At what share of N replaced by C does the mean nearest-neighbour distance of HfN (rock salt) reach 2.269 Å, within 0.003 Å? Calculations with PET-OMat-S in UPET were used to find out. Calculations are available only at the following settings: 0, 33.3, 66.7 and 100 %.

The search begins at 33.3 %, which gives 2.276 Å. Too high so far, and one point is not enough to choose a direction. The second run, at 66.7 %, gives 2.297 Å. That step took the value the wrong way. A run on the other side, at 0 %, yields 2.267 Å. The search is finished: the result lies within the tolerance, reached in three runs. An interpolation between the runs puts the point where the value equals 2.269 Å at about 7.4 %.